### Among crystals that contain phosphorus: finding a crystal with a given transverse speed of sound

Among 12 crystals that contain phosphorus, we looked for one with a transverse speed of sound of 1.583 km/s, within 0.040 km/s. The transverse speed of sound was calculated with SevenNet-0 in SevenNet, candidate by candidate. Earlier calculations gave the volume per atom of each candidate. The table lists them.

```
candidate   structure  volume per atom (Å³)
Al2In3BP6          Cm                  21.5
Ga2AsP            R3m                  22.2
Al4SbAs2P        P3m1                  24.3
Al2PN            P3m1                  14.9
In5Sb3P2        I-4m2                  32.3
Ga4As3P         P-43m                  22.9
Ba2LaPO6        Fm-3m                  14.4
Ga3SbP2          P3m1                  23.3
LaYP2O8         I-4m2                  13.2
Ga5AsP4         I-4m2                  21.3
GaIn2P3            Cc                  24.3
Al2In3AsP4         Cm                  24.5
```

The choice followed earlier results for crystals that contain phosphorus. In these, the transverse speed of sound was mostly lower where the volume per atom was larger.

A first calculation on Al4SbAs2P gave a transverse speed of sound of 2.734 km/s.

That was too high. So a crystal with a larger volume per atom came next: In5Sb3P2, with 32.3 Å³. It gave 1.562 km/s.

That was within the tolerance, so this crystal was the one sought. No more crystals were tried.